Calculations with PBE+D3(BJ), performed with VASP 6.6.1, are used to establish at which pressure the density of AlGaB2N4 (P-6m2) comes to 3.38 g/cm³ within 0.02 g/cm³. The settings open to calculation are restricted to 0, 1, 2 and 4 GPa.

A value of 3.18 g/cm³ results from the first run, at 0 GPa.

Because the current result is too low and pressure raises the density, the search proceeds to 2 GPa. The value found there is 3.37 g/cm³.

Since this falls within the tolerance, the search is complete, two runs having been made.